# A target band gap among crystals of space group Imm2 that contain antimony

Calculations with PBEsol in FLEUR are run on one candidate at a time to find which of 9 crystals of space group Imm2 that contain antimony has a band gap of 0.36 eV, within 0.03 eV. Structural relaxation was done in a separate, earlier step with r2SCAN, and the values here were computed on the resulting structures. The table below gives the mean atomic mass of each candidate, which was already known before the search began.

```
candidate       mean atomic mass (u)
InAu2Sb3                       145.7
Ga2InSb3                       103.3
Al3SbAsP                        51.4
NaLi2Lu3Rh3Sb3                 103.0
GaIn2Sb2As                     103.0
Ga3SbAsP                        72.8
Al2InSb3                        89.0
Al2InSbAs2                      73.4
Al2GaSb2As                      73.7
```

For crystals of space group Imm2 that contain antimony, earlier results show that the mean atomic mass and the band gap mostly move in opposite directions, with a higher mean atomic mass usually meaning a smaller band gap. This pattern guided which candidates were tried. The search begins with Al2InSb3, and the calculation gives 0.71 eV. Since the value lies above the target, the search moves to a higher mean atomic mass and takes Ga2InSb3 (103.3 u), which yields 0.00 eV. The result is too low. A crystal with a lower mean atomic mass is chosen next, namely NaLi2Lu3Rh3Sb3, with 103.0 u, and the calculation gives 0.35 eV. The search ends with NaLi2Lu3Rh3Sb3, whose value of 0.35 eV meets the target after three runs in total.